Finding the strain along [0001] under uniaxial stress at which AlCuO2 (R-3m) reaches a target transverse strain

We search for the strain along [0001] under uniaxial stress at which the transverse strain of AlCuO2 (R-3m) equals 0.5 % within 0.1 %, using HSE06 in VASP. Runs can only be done at -2, -1, +1 and +2 %. Nothing in between is available.

A first run at +2 % gives a value of -0.4 %. So far the result is too low. It is known that a crystal that is stretched in one direction usually shrinks across it. This points to -1 % as the next setting, and it gives 0.2 %.

A straight line through the last two runs reaches the target at about -2.5 %. The nearest available setting is -2 %, which gives 0.5 %. This meets the tolerance, which ends the search after three runs.

All runs from this section appear below in the order of calculation.

| strain (%) | transverse strain (%) |
|---|---|
| 2 | -0.4 |
| -1 | 0.2 |
| -2 | 0.5 |